A search through crystals of four elements for a specific volume per atom

The question is which of 16 crystals of four elements has a volume per atom of 14.164 Å³, within 0.600 Å³. The volume per atom is calculated with PBE+D3(BJ) in the unnamed code, one candidate at a time.

The mean atomic mass of each candidate, known in advance, is listed here.

```
candidate          mean atomic mass (u)
Sc2TeSeS (R3m)                       66
Ba2ScNbO6 (Fm-3m)                    51
Ga3Tl3TeSe5 (Cm)                    112
NbMoSeS3 (P3m1)                      61
MgTiP2Te6 (C2)                       90
VMoTe2S2 (P3m1)                      78
NbW3Se6S2 (Cm)                       99
Mg2SiSnO6 (R3)                       29
PtMoTe2Se2 (P3m1)                   117
WMoSe3S (P3m1)                       91
WMo3Se6S2 (Cm)                       84
LaY3Ge2I4 (Pm)                      106
WMoSe3S (Pmn2_1)                     91
NbReMoS6 (Cm)                        63
YAsTe2Se2 (P-6m2)                    96
LaVTe2Se2 (P-6m2)                   100
```

Earlier results for crystals of four elements show that those with a higher mean atomic mass mostly have a larger volume per atom. That is a useful guide when choosing the next candidate.

First up is YAsTe2Se2, with a volume per atom of 26.949 Å³.

That is too high, so the next candidate should have a lower mean atomic mass: Ba2ScNbO6, with 51 u. It gives 13.951 Å³.

So this crystal is the one, found after two runs.